**The strain along [001] under uniaxial stress that gives CaFe2O4 (Cmcm) a chosen net spin moment per atom**

The target is a net spin moment per atom of 1.03 μB for CaFe2O4 (Cmcm), within 0.01 μB. The setting to vary is strain along [001] under uniaxial stress. Each run uses PBEsol in VASP. The settings at which a calculation may be performed are restricted to -2, -1, 0, +1 and +2 %.

Start at -2 %. The result is 0.95 μB.

The first run used a setting at one end of the range. Its result was too low. Only settings on one side remain. The next run uses 0 %. It gives 1.03 μB. This is within the tolerance. The search ends here.